# Finding which of the crystals of two elements reach a wanted Fermi velocity

This section asks which of 10 crystals of two elements reaches a Fermi velocity of 4.583 ×10⁵ m/s, to within 0.100 ×10⁵ m/s. Candidates are calculated one by one with LDA in Elk 10.4.9. Before these calculations, all structures were relaxed with PBE+D3(BJ). The following table lists the mean atomic mass, which is known for every candidate.

```
candidate          mean atomic mass (u)
CdS (WC type)                        72
CuBr2 (P4/mmm)                       74
WGe2 (I4/mmm)                       110
Ca2P (R-3m)                          37
TaSe2 (CdI2 type)                   113
CuI2 (P4/mmm)                       106
IrTe2 (CdI2 type)                   149
WP2 (I4/mmm)                         82
CuCl2 (P4/mmm)                       45
FeS (P4/nmm)                         44
```

For crystals of two elements, earlier results link mean atomic mass and Fermi velocity. Those with a higher mean atomic mass mostly have a higher Fermi velocity. This relation guides the choice.

1. The first candidate, FeS, gives 3.057 ×10⁵ m/s.
2. A result that is too low calls for a higher mean atomic mass. The candidate WP2 has 82 u. It yields 6.774 ×10⁵ m/s.
3. A straight line through the last two points indicates a mean atomic mass of about 60 u, and CdS, whose mean atomic mass of 72 u is the nearest among the rest, returns 3.920 ×10⁵ m/s.
4. Line through the last two results: mean atomic mass ≈ 74 u. Nearest candidate left is CuBr2 at 74 u. It gives 4.579 ×10⁵ m/s.

This crystal is therefore the one that was sought.